Which pressure gives TiGeO4 (P-4m2) the wanted minimum direct gap

To find the pressure at which TiGeO4 (P-4m2) has a minimum direct gap of 3.829 eV (within 0.010 eV), I ran mBJ calculations in VASP. The crystal structures were relaxed with PBE beforehand, and these calculations use those geometries. Calculations can only be done at 0, 2, 4 and 8 GPa.

Starting at 0 GPa, the result is 3.748 eV. The opening run was at the limit of the settings and gave too low a value. All other settings are therefore on the same side, and 4 GPa came next. It returned 3.793 eV. A straight line through the last two runs reaches the target at about 7.2 GPa. The nearest available setting is 8 GPa, which gives 3.850 eV. The target of 3.829 eV lies between the results for the neighbouring settings 4 GPa and 8 GPa, but neither is within the tolerance. The closer one is 8 GPa, at 3.850 eV. A straight line between the two results reaches the target at about 6.5 GPa.